## The minimum direct gap across crystals that contain copper and the search for a target value

We have 12 crystals that contain copper. We want one with a minimum direct gap of 3.887 eV, give or take 0.090 eV. Each candidate is calculated in turn with HISS in the unnamed code.

The mean atomic mass is available for all candidates:

| candidate | structure | mean atomic mass (u) |
|---|---|---|
| AlGa2Cu3O6 | C2/m | 37.76 |
| Al2Cu2SeS3 | C2 | 44.53 |
| Ga2Cu2Se3S | C2 | 66.94 |
| AlCuS2 | I-42d | 38.66 |
| ZnAlCuSe3 | Cm | 65.47 |
| ScCuTe2 | I-42d | 90.93 |
| Cu2ZnSnSe4 | I-4 | 78.38 |
| ZnInCuSe3 | Cm | 80.11 |
| Cu2ZnSnS4 | I-4 | 54.93 |
| Cu3N | ReO3 type | 51.16 |
| InCuTe2 | I-42d | 108.39 |
| GaCuSe2 | I-42d | 72.80 |

Earlier results on crystals that contain copper help here. Where the mean atomic mass is higher, the minimum direct gap is mostly smaller. The next candidate is chosen on this basis.

The search begins with ZnInCuSe3, which gives 1.482 eV. We are below the target. We pick a crystal with a lower mean atomic mass. That is AlCuS2, with 38.66 u, and it gives 3.696 eV. The last result is too low. So the next candidate has a lower mean atomic mass: AlGa2Cu3O6, at 37.76 u. It gives 3.838 eV. This crystal is the one sought. The search took three runs.